**Setting the density of HfPtSi (half-Heusler) by varying the strain along [001] under uniaxial stress**

The aim here is to find the strain along [001] under uniaxial stress at which the density of HfPtSi (half-Heusler) comes to 11.846 g/cm³, within 0.005 g/cm³. Each step is a rev-vdW-DF2 calculation run in VASP. Calculations are available only at 0, +1, +2 and +3 %, so the answer has to be one of these settings.

Starting at 0 %, we find 11.905 g/cm³. At present the result is too high. We know that stretching a crystal usually lowers its density, and this points towards +1 %. That setting gives 11.874 g/cm³.

From a straight line through the two latest points, the target should lie at roughly +1.9 %. A run at +2 %, the nearest setting to this, yields 11.843 g/cm³. This lies within the tolerance, so 11.846 g/cm³ counts as reached after three runs in total.